## A wanted minimum direct gap within a set of crystals of space group P-3m1

Which of these 12 crystals of space group P-3m1 has a minimum direct gap of 1.72 eV, within 0.07 eV? We calculate the minimum direct gap with PBE+rVV10L in VASP, one candidate at a time.

The table below lists the mean nearest-neighbour distance of each candidate, taken from earlier calculations.

| candidate | mean nearest-neighbour distance (Å) |
|---|---|
| Sc2AlN3 | 2.169 |
| TiSn2S6 | 2.537 |
| WSeS | 2.460 |
| SrZn2N2 | 2.246 |
| MoSeS | 2.454 |
| AlGa2N3 | 2.086 |
| SrZn2As2 | 2.672 |
| MoTeSe | 2.611 |
| WTeSe | 2.617 |
| SrZn2P2 | 2.579 |
| Sc2InN3 | 2.267 |
| Cs2PdC2 | 2.235 |

Earlier results for crystals of space group P-3m1 show that those with a larger mean nearest-neighbour distance mostly have a smaller minimum direct gap. We use this to guide the choice. The search starts at Sc2AlN3, and the minimum direct gap we obtain is 1.82 eV. That is too high, so we turn to a crystal with a larger mean nearest-neighbour distance: Cs2PdC2, with 2.235 Å. It gives 1.70 eV. This result agrees with 1.72 eV within the tolerance, and the search ends with this crystal after two runs.